Finding the pressure at which AlGa3O6 (Cm) has the desired density

Calculations with PBE, run in VASP, are used to find the pressure that gives AlGa3O6 (Cm) a density of 5.267 g/cm³ within 0.010 g/cm³. Runs can be carried out at the following settings only: 0, 2, 4 and 8 GPa.

A first run is made at 0 GPa. It gives 5.147 g/cm³.

As pressure raises the density, and the present result is too low, the setting 2 GPa lies on the appropriate side. Its run gives 5.211 g/cm³.

A straight line through the last two runs reaches the target at about 3.8 GPa. The nearest setting available is 4 GPa, which gives 5.271 g/cm³.

This is within the tolerance, and the search ends here.